Calculations with optB88-vdW in CP2K 2026.2 are used to find, among 11 crystals of space group P3m1, one whose density of states near the Fermi level equals 0.440 states/eV per atom within 0.010 states/eV per atom. One candidate is calculated at a time. Structural relaxation was carried out separately, with PBE+D3(BJ), before the properties were computed. The following table gives the known mean atomic mass for all candidates.

| candidate | mean atomic mass (u) |
|---|---|
| Pt2Se3S | 110 |
| ZrHfSnTe6 | 128 |
| ReMoSeS3 | 76 |
| Pt3Se5S | 112 |
| Ti2Se3S | 61 |
| NbWSeS3 | 75 |
| NbWSe2S2 | 83 |
| ReMoTe2S2 | 100 |
| NbSnSeS3 | 64 |
| NbMoSeS3 | 61 |
| Pt3TeSe5 | 123 |

Among crystals of space group P3m1, a higher mean atomic mass has mostly gone with a lower density of states near the Fermi level in earlier results, and the search uses this as a guide. The search starts with NbWSe2S2, which gives 0.473 states/eV per atom. As the result exceeds the target, the next candidate should have a higher mean atomic mass. ReMoTe2S2, with 100 u, yields 0.443 states/eV per atom. This crystal is the one that was sought, and the search ends here.